Calculations with LAK, carried out in VASP, were used to determine the strain along [100] under uniaxial stress at which the Fermi velocity of MgCuPCl (Pmm2) equals 4.822 ×10⁵ m/s within 0.010 ×10⁵ m/s. Before the present calculations, each structure was relaxed with PBE. The search is restricted to the computed settings, namely -1.5, -0.75, 0, +0.75 and +1.5 %.

The run at 0 %, the first of the series, gives 4.926 ×10⁵ m/s.

The result lies above the target. To establish the direction, a second calculation is performed at +0.75 %, which yields 4.870 ×10⁵ m/s.

A linear estimate from the last two results places the target near +1.39 %. The closest setting, +1.5 %, gives 4.821 ×10⁵ m/s.

The search therefore ends, having required three runs in total.